Finding the pressure that gives BN (P6_3/mmc) a chosen density

At which pressure does the density of BN (P6_3/mmc) reach 2.536 g/cm³, within 0.010 g/cm³? Calculations with LDA in Quantum ESPRESSO answer this. Only the settings 0, 1.5, 3 and 4.5 GPa are available for runs.

The search starts at 0 GPa, with a result of 2.354 g/cm³.

Here the value is too low, and pressure raises the density. This points to 3 GPa as the next setting, which yields 2.530 g/cm³.

The result lies within the tolerance, and the search stops here.